## Tuning the volume per atom of Ti2NClF2 (Pmmm) by strain along [010] under uniaxial stress

At which strain along [010] under uniaxial stress does Ti2NClF2 (Pmmm) have a volume per atom of 12.899 Å³? Tolerance 0.020 Å³. Runs use PBEsol in GPAW 26.7.0. The available settings are -3, -2, -1 and 0 %. Nothing in between can be run.

First run at 0 %: 13.197 Å³.

The result is too high. From physics, stretching a crystal usually gives it more volume. So the search goes to −1 %. It gives 13.093 Å³.

By a straight line through the last two points, the target lies at about −2.9 %. The run at −3 %, the closest setting available, gives 12.889 Å³.

This is within the tolerance of the target. The search ends.